We search 12 crystals of space group Pm for one with a band gap of 3.6 eV, give or take 0.1 eV, running PBE+D3 in GPAW for one candidate at a time. The structures come from an earlier relaxation with PBE, a different method from the one used here.

For guidance we list the known mean atomic mass of each candidate:

```
candidate,mean atomic mass (u)
Mg4Te2SeS,57.9
Ga3InN4,47.5
Al2GaBN4,23.8
Ce2Br3Cl3,78.3
Ga3InAs4,78.0
GaIn5Sb2As4,98.9
AlGa2InSb4,96.0
AlGa2InAs2P2,61.6
GaIn5As4P2,83.8
Ga3AlN4,36.5
Zn4Te2SeS,78.5
Si2GeSn2CN8,35.0
```

Earlier results for crystals of space group Pm show that those with a higher mean atomic mass mostly have a smaller band gap. This guides the choice of candidates.

We begin the search at Si2GeSn2CN8, which yields 1.0 eV.

We need a higher value and turn to Al2GaBN4, with a lower mean atomic mass of 23.8 u. It returns 3.6 eV.

That matches 3.6 eV, and the search ends with this crystal after two runs.